For Zn2Cd4Te3Se3 (Cm), the strain along [010] under uniaxial stress is sought at which the band gap equals 0.35 eV to within 0.01 eV. The band gap is calculated with PBE using VASP 6.6.1. It should be recorded that runs were possible at -3.6, -2.4, -1.2 and 0 % and at no other settings.

The series began at 0 %, with a result of 0.46 eV.

Because the first run was made at the extreme setting and its result was too high, the search can proceed in one direction only. The run at -2.4 % followed and gave 0.36 eV. The target is thus met within the tolerance, and the search concludes.